This section reports on a search for the biaxial strain in the (10-10) plane at which SiGe2Sn (R3m) attains a volume per atom of 24.711 Å³, with a tolerance of 0.050 Å³. All runs use PET-OMAD-S in UPET 0.3.1. Calculations can be carried out only at the following settings: -1, 0, +1 and +2 %.

The initial run was made at +1 % and produced 25.016 Å³. The value obtained so far is too high. Since stretching a crystal usually gives it more volume, the next run was made at −1 %, which gives 24.420 Å³. A linear estimate from the last two results places the target at about 0.0 %. The run was made at 0 %, the closest setting available, and yielded 24.719 Å³. This value agrees with the target of 24.711 Å³ within the tolerance, and the search ends here.

The table below gives the complete record of runs, arranged in the order in which they were made.

```
strain (%)  volume per atom (Å³)
1                         25.016
−1                        24.420
0                         24.719
```